A value of the biaxial strain in the (110) plane is sought for which ZrN (rock salt) has a Fermi velocity of 9.89 ×10⁵ m/s, within 0.02 ×10⁵ m/s. The Fermi velocity is calculated with LDA using Elk 10.4.9. The crystal structures were relaxed beforehand with PBEsol. Only the settings 0, +1.5, +3 and +4.5 % can be used for runs.

The first run, at 0 %, gives 10.30 ×10⁵ m/s. The first run was made at an extreme of the available settings, and the value obtained was too high. Only the settings on one side therefore remain, and +3 % is taken next. It gives 9.96 ×10⁵ m/s.

The result moved toward the target without reaching it. Continuing to +4.5 % gives 9.89 ×10⁵ m/s. The result agrees with the target, 9.89 ×10⁵ m/s, to within the tolerance. The search is therefore stopped.

All runs are summarised in the following table, in chronological order.

```
strain (%),mean Fermi velocity (×10⁵ m/s)
0,10.30
3,9.96
4.5,9.89
```